Screening crystals of space group R-3c for a target minimum direct gap

We searched among 11 crystals of space group R-3c for one with a minimum direct gap of 1.35 eV, within 0.30 eV, calculating the minimum direct gap with HSE06 in VASP for one candidate at a time. The geometries underlying these results were relaxed with r2SCAN in a preceding step.

The table below gives the known mean atomic mass for every candidate.

```
candidate  mean atomic mass (u)
CdPbO3                    73.52
LuScO3                    53.58
LaCrO3                    47.78
YScO3                     36.37
KBe2BO3F2                 17.10
LaCrS3                    57.42
CaCO3                     20.02
LaYO3                     55.16
Al2O3                     20.39
LaCrSe3                   85.56
InBO3                     34.73
```

Among crystals of space group R-3c, earlier results indicate that a higher mean atomic mass is mostly accompanied by a smaller minimum direct gap. This relation was used to select the next candidate.

1. For the first candidate, LaYO3, we obtain a minimum direct gap of 5.80 eV.
2. This is above the target, so we turned to a crystal with a higher mean atomic mass, namely LaCrSe3 (85.56 u), which gives 0.76 eV.
3. As the value lies below the target, the search continued with CdPbO3, which has a lower mean atomic mass of 73.52 u and gives 0.45 eV.
4. The value for CdPbO3 departs further from the target, against the expected trend, so the mean atomic mass evidently does not determine the outcome on its own. We nevertheless continued the search. As the value lies below the target, the search continued with LaCrS3, which has a lower mean atomic mass of 57.42 u and gives 1.44 eV.

Its value matches the target of 1.35 eV within the tolerance, so this is the crystal that was sought.